For BaSrTi2O6 (Pmm2), we look for the biaxial strain in the (001) plane that brings the in-plane stress to -7.5 GPa, to within 0.6 GPa, using PBEsol calculations in the unnamed code. The available settings are limited to -2.4, -1.2, +1.2 and +2.4 %.

We start at +2.4 %, which gives 4.7 GPa.
So far the result is too high, and more stretching needs more tensile stress. That points to -1.2 %, and the run there gives -3.9 GPa.
Using a straight line through the two latest runs, the estimate is about -2.7 %. The nearest setting available is -2.4 %. Result: -7.2 GPa.
Close enough to -7.5 GPa, so no further runs are needed.